## Volume per atom as a control on the pressure of Lu (bcc)

Using PBEsol in the unnamed plane-wave code, the volume per atom is varied until the pressure of Lu (bcc) lies within 0.2 GPa of -1.6 GPa. The available settings were limited to 27.968, 29.087, 29.847 and 31.324 Å³.

The first run, at 27.968 Å³, gives 0.0 GPa. So far the result is too high, and because a smaller volume means a higher pressure, the search moves to 29.087 Å³. There the calculation gives -1.7 GPa. That result lies close enough to -1.6 GPa, so no further run is needed.